# Finding the biaxial strain in the (100) plane that gives Hf2VWO8 (Cmmm) a chosen density

Our task is to find the biaxial strain in the (100) plane at which Hf2VWO8 (Cmmm) has a density of 8.251 g/cm³, within 0.020 g/cm³. Calculations with r2SCAN, run in the unnamed code, will answer it. We can carry out runs at -1, 0, +1 and +2 % and at no other settings.

The first run, at 0 %, gives 8.387 g/cm³. So far the value is too high. Physics gives a clear hint here: stretching a crystal usually lowers its density. Following that hint, we move to +1 % and obtain 8.252 g/cm³. This result lies within the tolerance, which completes the search.